To find the strain along [001] under uniaxial stress for which the uniaxial stress of Mn2Fe2Ni5Pt (P4mm) is 0.95 GPa (within 0.09 GPa), I ran a series of PET-OMat-S calculations in UPET. Only -1, -0.5, +0.5 and +1 % can be used as settings.

At +0.5 %, the first calculation yields 0.51 GPa.

I found the value to be too low. As more stretching needs more tensile stress, the next setting to try was +1 %, and it gave 0.96 GPa.

The value is within the tolerance, so the search was complete after two runs.

Interpolated between the calculated points, the setting for exactly 0.95 GPa is roughly +0.989 %.